## A search among crystals of space group P-3m1 for a given maximum zone-centre phonon frequency without LO shift

The goal is a maximum zone-centre phonon frequency without LO shift of 475.8 cm⁻¹, within 10.0 cm⁻¹, among 12 crystals of space group P-3m1. The candidates are calculated one by one with PET-OMat-S in UPET. From previous calculations we already know the bulk modulus of each candidate. These values are listed here.

```
candidate    bulk modulus (GPa)
CeAg2As2                  75.19
CuAu2Pt3Sn6               91.30
Mn4Sn2CN                 130.68
ZrV2N3                   233.31
Al6Co2CuIr3              186.64
NbMo5N6                  334.57
Hf2V                     110.26
Ni2IrSi6                 154.41
Co2PdSi6                 140.50
ZrHf2WN4                 253.69
Hf3CN2                   244.16
Ti3Cu2Mo                 138.18
```

The choice is guided by a pattern seen in earlier results for crystals of space group P-3m1: a higher bulk modulus mostly comes with a higher maximum zone-centre phonon frequency without LO shift.

Starting with NbMo5N6, the maximum zone-centre phonon frequency without LO shift is 555.2 cm⁻¹. That is too high, so a crystal with a lower bulk modulus is next: ZrHf2WN4, whose bulk modulus is 253.69 GPa. It gives 479.0 cm⁻¹. This crystal therefore fulfils the search, which ends after two runs.